Screening crystals of space group C222 that contain oxygen for a set value of lattice parameter b

This report tracks a search among 8 crystals of space group C222 that contain oxygen for a lattice parameter b of 9.83 Å within 0.05 Å, using PET-OMat-S+D3(BJ) in UPET 0.3.1, one candidate per run. The candidates and their known mean atomic masses are listed below.

```
candidate  mean atomic mass (u)
Ge2CO6                    28.14
Si2GeO6                   24.98
ZrHf2TiO8                 52.01
Si2SnO6                   30.10
TiSi2O6                   22.23
ZrTi3O8                   30.23
ZrSi2O6                   27.04
ZrHf3O8                   62.89
```

Earlier results for crystals of space group C222 that contain oxygen show that those with a higher mean atomic mass mostly have a larger lattice parameter b. This guides the choice.

The first candidate is Ge2CO6, with a lattice parameter b of 8.53 Å.

The value falls short, so we choose a higher mean atomic mass. ZrHf2TiO8, with 52.01 u, gives 10.35 Å.

The result is above the target, so the next candidate has a lower mean atomic mass. ZrTi3O8, at 30.23 u, gives 9.90 Å.

Above target. The next candidate, Si2SnO6, has a lower mean atomic mass of 30.10 u and gives 9.49 Å.

With all four runs done, the search has not reached its target of 9.83 Å. The mean atomic mass sought should fall between 30.10 u and 30.23 u, as the results and the search rule indicate, but the untried candidates all lie outside that range. The closest value, 9.90 Å, belongs to ZrTi3O8.